Of 14 crystals of space group I-4m2 that contain silver, we looked for one with a bulk modulus of 122.73 GPa to within 4.00 GPa, calculating the bulk modulus with PET-OMat-S in UPET for one candidate at a time.

The formation energy of each candidate was known from earlier calculations:

| candidate | formation energy (eV/atom) |
|---|---|
| TbCoAgB2 | −0.06 |
| Al2AgAsSe2 | −0.55 |
| In2AgAsSe2 | −0.36 |
| TiAl2Ag | −0.17 |
| TiCu2Ag | 0.05 |
| TiGa2Ag | −0.15 |
| LaCoAgSi2 | −0.46 |
| TiAgRu2 | 0.07 |
| SrNiAgAs2 | −0.46 |
| Ni4CuAgSnSb | −0.07 |
| BaFeAgAs2 | −0.37 |
| TiAlAgRu | −0.28 |
| NiCu2Ag | 0.12 |
| LaCoAgGe2 | −0.41 |

The choice was guided by earlier results for crystals of space group I-4m2 that contain silver: a higher formation energy mostly went with a higher bulk modulus.

1. For the first candidate, TiGa2Ag, the bulk modulus came out as 91.98 GPa.
2. The value fell short of the target, so we moved to a higher formation energy and took TiCu2Ag (0.05 eV/atom), which gave 125.50 GPa.

It met the target of 122.73 GPa, so no further crystals were examined.